Aim: the share of Zn replaced by Mg that brings the mean nearest-neighbour distance of ZnTe (zinc blende) to 2.690 Å, within 0.004 Å. Method: PET-OMAD-S in UPET. My calculations are restricted to the settings 0, 25, 50, 75 and 100 %, so I cannot evaluate any value in between.

My first calculation is at 25 %, with a result of 2.658 Å. Too low so far. Since a single point does not tell me the direction, I run at 0 % as well and obtain 2.630 Å. Drawing a straight line through the last two runs puts the target at roughly 54 %. I take 50 %, the nearest available, and get 2.681 Å. The last step went the right way, but not far enough. I go on to 75 % and obtain 2.702 Å. The search ends without a match. Neighbouring settings 50 % and 75 % bracket the target of 2.690 Å, yet both results stay outside the tolerance. I record 50 % as the closest, with 2.681 Å, and note that linear interpolation puts the target at about 61 %.

All runs described so far are summarized below in the order in which I carried them out.

```
share replaced (%)  mean nearest-neighbour distance (Å)
25                                                2.658
0                                                 2.630
50                                                2.681
75                                                2.702
```